## Target minimum direct gap of MgGa3InCdO8 (R3m): scan over strain along [0001] under uniaxial stress

The task was to find the strain along [0001] under uniaxial stress at which the minimum direct gap of MgGa3InCdO8 (R3m) reached 2.010 eV, within 0.004 eV. This was answered with calculations using optB88-vdW in SIESTA 5.4.2. The geometries came from an earlier relaxation with PBEsol. Runs could be carried out only at -0.5, 0, +0.5 and +1 %.

The search began with a run at 0 % and a result of 1.986 eV.

The value was below the target. Since a single run gave no direction, we tried −0.5 % next, which gave 2.012 eV. This was close enough to the target, and we stopped the search at that point.